This entry tracks the search for the strain along [1-100] under uniaxial stress that brings the maximum zone-centre phonon frequency without LO shift of BN (P6_3/mmc) to 1284.94 cm⁻¹, within 3.00 cm⁻¹, using GFN1-xTB calculations in tblite 0.8.0. Keep in mind that results exist only at -1, 0, +1 and +2 %.

The search begins at +1 %, with a result of 1240.97 cm⁻¹. This is too low. A single run can't tell us which way to move, so the next run is at +2 %, giving 1227.16 cm⁻¹. Wrong direction. A run on the other side, at 0 %, comes out at 1254.70 cm⁻¹. The direction was right, the distance not yet. The next run, at -1 %, gives 1284.01 cm⁻¹. It is within the tolerance, so the search is done after four runs.